**Share of S replaced by Cl and the lattice parameter a of Li2S (antifluorite)**

The task for Li2S (antifluorite) is to find the share of S replaced by Cl that brings its lattice parameter a to 5.694 Å, within 0.001 Å, using PBEsol calculations in GPAW 26.7.0. Of all possible settings, only 0, 5, 7.69 and 12.5 % can be used in a run.

A first run is made at 12.5 % and gives 5.715 Å. With the starting run at the edge of the range and its value too high, all remaining candidates lie on one side. Result for 7.69 %: 5.703 Å. The target should fall at about 4.1 %, going by a straight line through the last two runs. 5 % is the nearest available choice and gives 5.700 Å. That step went the right way but not far enough, so the next run goes further, to 0 %. It gives 5.694 Å. That is within tolerance, so the search stops here.